Searching among crystals that contain silicon for a given minimum direct gap

This section searches 12 crystals that contain silicon for a crystal with a minimum direct gap of 5.6 eV, to within 0.2 eV. Each candidate in turn is calculated in the unnamed code with r2SCAN. Before these calculations, all structures were relaxed with PBEsol.

As a guide, the known mean atomic mass of each candidate is collected in the table that follows.

\begin{tabular}{lrr}
\hline
candidate & structure & mean atomic mass (u) \\
\hline
Cd2SiSnO6 & Fm-3m & 46.76 \\
Si3CO8 & R3m & 18.69 \\
SiO2 & rutile & 20.03 \\
LaYSiGeO7 & P1 & 40.05 \\
Si2SnC3 & Imm2 & 35.15 \\
ZrHf2SiO8 & Amm2 & 50.36 \\
Si3Ge3N8 & P-6 & 29.59 \\
Zr3Si3N8 & P-6 & 33.57 \\
FeSi & P2\_13 & 41.97 \\
YScSi2O7 & C2 & 27.46 \\
V3Co3Si2GeSn & Pm & 57.71 \\
Si3N4 & I-43d & 20.04 \\
\hline
\end{tabular}

For crystals that contain silicon, earlier results link a higher mean atomic mass to a smaller minimum direct gap in most cases. The choice of the next candidate follows this rule. A first calculation, for Si3Ge3N8, yields a minimum direct gap of 3.7 eV. The result lies below the target. The next candidate therefore has a lower mean atomic mass, namely Si3CO8 at 18.69 u, and gives 5.7 eV. This crystal is the one sought, and the search ends after two runs.